The question is which of 12 crystals that contain copper has a Fermi velocity of 12.5 ×10⁵ m/s, within 0.4 ×10⁵ m/s. The Fermi velocity is calculated with PBEsol in GPAW, one candidate at a time.

The table below lists the candidates together with their mean nearest-neighbour distance, taken from earlier calculations.

```
candidate         mean nearest-neighbour distance (Å)
CuIr (P3m1)                                     2.577
Ti2Cu (I4/mmm)                                  2.672
VCuSeS (Pmm2)                                   2.292
Al2Cu (I4/mmm)                                  2.613
CuW (P4/mmm)                                    2.615
FeCuPt2 (P4/mmm)                                2.638
TiCu2Mo (P4mm)                                  2.590
CoNiCu2 (Imm2)                                  2.464
CuPt (R-3m)                                     2.642
Nb2CoCu (Pm)                                    2.582
CuAg3 (I4/mmm)                                  2.794
AlCuBrN (R3m)                                   2.050
```

Among crystals that contain copper, a larger mean nearest-neighbour distance has in earlier results mostly gone with a higher Fermi velocity, which served as a guide in choosing the next candidate.

1. Starting with CuIr, the calculation gives a Fermi velocity of 4.1 ×10⁵ m/s.
2. Since the value falls short of the target, the next candidate is CuAg3, whose mean nearest-neighbour distance is larger at 2.794 Å. Its result is 12.5 ×10⁵ m/s.

After two runs, CuAg3 gives 12.5 ×10⁵ m/s, which satisfies the target.